We look for a crystal among 14 crystals that contain antimony whose effective hole mass is 1.05 mₑ, to within 0.04 mₑ. Each candidate is calculated separately with PBE+D4, using CP2K 2026.2. The following table gives, for each candidate, the band gap as found in earlier calculations.

```
candidate	band gap (eV)
Al3InSb2As2 (Amm2)	0.360
Al2InSb2As (P3m1)	0.321
K5Ba2Sb3 (I4/mmm)	0.593
K2NaSbS4 (I-42m)	1.930
Al2SbAs (P3m1)	0.337
Al3GaSb2AsP (Pm)	0.337
Al6Sb2As3P (Cm)	1.210
K5BaSrSb3 (I-4m2)	0.520
KNa2SbS4 (I-42m)	1.761
Al2SbAs (Pmn2_1)	0.927
AlGa2Sb2P (I-4m2)	0.483
Al3SbAs2 (Cm)	0.775
Al4GaSb5 (Imm2)	0.973
AlGa2SbAs2 (I-4m2)	0.317
```

Previous results for crystals that contain antimony suggest a rule we can use here: a larger band gap mostly comes with a larger effective hole mass. We pick candidates accordingly. The first calculation, for Al4GaSb5, gives 0.15 mₑ. The result is below the target. We therefore choose a candidate with a larger band gap, namely KNa2SbS4 (1.761 eV), and obtain 1.06 mₑ. The search is complete: this is the crystal we were after, found after two runs.